At which share of Cr replaced by Ti does the lattice parameter c of CrMoN2 (P-3m1) reach 5.5138 Å, within 0.0020 Å? This is answered with MACE-MPA-0 calculations in MACE 0.3.16. The calculations are limited to 0, 33.3, 66.7 and 100 %, and no other settings are possible.

At 33.3 % the result is 5.5029 Å. That is lower than wanted, but from one run the direction is unclear. A run at 100 % gives 5.5211 Å. Drawing a straight line through the last two points puts the target near 73 %. We run at 66.7 %, the closest setting, and get 5.5132 Å. This is within the tolerance, so the search stops here.